At which biaxial strain in the (001) plane does the static permittivity of Ba2LaTaO6 (C2/m) reach 32.3, within 0.4? Calculations with r2SCAN in the unnamed code answer this. The calculations are limited to -3, -2, -1 and 0 %.

The first run, at 0 %, gives 38.3.

With the first run at an extreme setting and its value too high, the search can only continue to one side. -2 % gives 32.2.

That is within tolerance, so no further run is needed. The search took two runs.

An interpolated setting of about -1.97 % would give exactly 32.3.